At which pressure does the change in volume per atom of ScInN2 (R-3m) reach −1.029 %, within 0.200 %? We answer this with SevenNet-l3i5 calculations in SevenNet 0.13.0. The available runs cover 2, 4, 6 and 8 GPa and no other settings.

Starting at 6 GPa, the calculation gives −3.228 %.

To find the direction after a result below the target, we run at 4 GPa and obtain −2.200 %.

A straight line through the two latest results meets the target near 1.7 GPa, so the next run uses 2 GPa and returns −1.126 %.

The result matches the target of −1.029 % within the tolerance, and the search stops after three runs.